Which share of Zr replaced by Hf puts the volume per atom of BaZrS3 (Pnma) at 24.169 Å³, within 0.020 Å³? Calculations with PBEsol in VASP 6.6.1 settle it. Runs are only available at 0, 25, 50, 75 and 100 %.

First run at 0 %, result 24.282 Å³. The value from the first run, at the edge of the available settings, is too high. That leaves one direction only, and 50 % gives 24.043 Å³. The last two runs, joined by a straight line, put the target near 24 %. The closest available, 25 %, gives 24.162 Å³. Close enough to 24.169 Å³, so that ends the search after three runs.